**Matching a wanted formation energy among crystals that contain zirconium**

Here the aim is to find, among 12 crystals that contain zirconium, one with a formation energy of -1.8277 eV/atom, within 0.1000 eV/atom. The calculations use MACE-MPA-0 in MACE 0.3.16 and cover one candidate at a time. The table below lists the mean nearest-neighbour distance of each candidate. These values come from earlier calculations.

```
candidate           mean nearest-neighbour distance (Å)
ZrTaNb2N4 (P3m1)                                 2.2187
KLaZr2O6 (Pmm2)                                  2.1982
ZrAg2WS6 (R3)                                    2.4227
ZrSi3O8 (C222)                                   1.8111
ZrHf2NbO8 (P2)                                   2.0701
ZrHf2GeSe8 (R3m)                                 2.7136
Zr3C2 (P6_3/mmc)                                 2.2766
ZrCdSb2 (P3m1)                                   2.8617
Zr3Hf4N7 (R-3m)                                  2.2591
Zr3VRu3Si2 (P-62m)                               2.6088
Zr2InCuAu (Cmmm)                                 2.7429
ZrGeSn2O8 (I-4)                                  1.9512
```

Among crystals that contain zirconium, the mean nearest-neighbour distance and the formation energy mostly rise together. So a larger mean nearest-neighbour distance points to a higher formation energy. This guides the next choice. ZrCdSb2 is the first candidate. Its formation energy is -0.0887 eV/atom. This is too high. So the next candidate should have a smaller mean nearest-neighbour distance. It is ZrAg2WS6, with a mean nearest-neighbour distance of 2.4227 Å. It gives -0.4920 eV/atom. Since this is too high, ZrHf2NbO8 is chosen next. Its mean nearest-neighbour distance, 2.0701 Å, is smaller. It gives -3.3678 eV/atom. By a linear estimate, the target needs a mean nearest-neighbour distance of about 2.2589 Å. Among the remaining crystals, Zr3Hf4N7 is closest (2.2591 Å). It gives -1.7918 eV/atom. The value is close enough to -1.8277 eV/atom. This crystal is therefore the answer.